Search over shear strain between [100] and [001] for a prescribed minimum direct gap of MgZnO2 (P-4m2)

This section describes a search for the shear strain between [100] and [001] at which the calculated minimum direct gap of MgZnO2 (P-4m2) equals 3.85 eV within 0.01 eV. All runs used HSE06@PBE as implemented in GPAW. The structures employed here were taken from earlier relaxations performed with LDA. Runs are available at 0, +1.8, +3.6 and +5.4 % and at no other settings.

A calculation at +3.6 % gives a value of 3.82 eV. Since the first value is below the target and its dependence on the setting is not yet known, a second run at 0 % was made. The result is 3.87 eV. The last two values, joined by a straight line, point to about +1.4 %. Since +1.8 % is the closest available setting, it was used next and gives 3.85 eV. As this falls within the tolerance, the search stops, having taken three runs in total.